### Selection of a crystal from crystals of space group P6_3/mmc by its bulk modulus

Sought: a crystal among 12 crystals of space group P6_3/mmc whose bulk modulus is 113.74 GPa, within 3.00 GPa. The bulk modulus is obtained with rVV10 in the unnamed plane-wave code, for one candidate at a time. The volume per atom of each candidate, known from earlier calculations, is listed in the following table.

```
candidate  volume per atom (Å³)
MoSe2                     21.34
VTe2                      26.64
MoS2                      18.53
MoTe2                     26.59
NbSe2                     23.05
WTe2                      26.63
WS2                       18.60
WSe2                      21.38
WO2                       11.75
NbTe2                     28.25
TaSe2                     23.06
BN                         9.17
```

For crystals of space group P6_3/mmc, earlier results indicate that the bulk modulus mostly falls as the volume per atom rises. Candidates were therefore chosen on this basis.

For the first candidate, MoS2, a value of 57.50 GPa is found. Since the value is too low, a candidate with a smaller volume per atom is chosen. BN (9.17 Å³) gives 134.59 GPa. A straight line through the last two results puts the target at a volume per atom of about 11.70 Å³. Of the remaining candidates, WO2 comes closest (11.75 Å³), and it gives 111.91 GPa. The target of 113.74 GPa is matched within the tolerance by this crystal, and the search was closed after three runs.